Adjustment of strain along [111] under uniaxial stress for a prescribed volume per atom of Li2InPd (F-43m)

At which strain along [111] under uniaxial stress does the volume per atom of Li2InPd (F-43m) reach 16.267 Å³, within 0.020 Å³? This is determined by calculations with PBE in GPAW 26.7.0. No settings other than -2, -1, 0, +1 and +2 % were considered in the calculations.

The search is started at 0 %, where 16.444 Å³ is obtained.

The next run used −2 %, which gave 16.271 Å³. This setting was chosen on the side indicated by physics, since stretching a crystal usually gives it more volume and the preceding value was too high. This value lies within the tolerance, so the search was concluded after two runs.